Using VASP with MS-B86bl, runs at several values of the biaxial strain in the (11-20) plane are made until the in-plane stress of WO3 (P6/mmm) is within 1.000 GPa of -5.992 GPa. Runs are available only at the following settings: -2.4, -1.2, +1.2 and +2.4 %.

The search starts at -2.4 %, which gives -13.132 GPa.
So far the result is too low. It is known that more stretching needs more tensile stress, which points the search toward -1.2 %. That run gives -6.236 GPa.
That falls within the tolerance, which completes the search in two runs.